Which of 8 crystals that contain calcium has a minimum direct gap of 5.53 eV, within 0.05 eV? We calculated the minimum direct gap with DD-r2SCANH in VASP, one candidate at a time. All structures used here were relaxed beforehand with HSE06.

Below, each candidate is listed together with its known mean atomic mass.

```
candidate,structure,mean atomic mass (u)
BaCaSn2O6,P4/mmm,51.08
SrCaSn2O6,P4/mmm,46.11
CaSiO3,cubic perovskite,23.23
CaTaNO2,P4mm,53.41
CaSn2PbO6,P4/mmm,58.07
CaZnO2,R-3m,34.36
CaAu2SiS4,I222,73.79
Ca2ScTaO6,Fm-3m,40.21
```

Earlier results establish a tendency within crystals that contain calcium: those with a higher mean atomic mass mostly have a smaller minimum direct gap. The candidates were chosen with this in mind.

The calculation for BaCaSn2O6, taken first, gives 4.17 eV. As the result falls short of the target, we turned to a crystal with a lower mean atomic mass, namely CaZnO2 (34.36 u), which yields 5.54 eV. The result lies within the tolerance, and this crystal is therefore the one sought.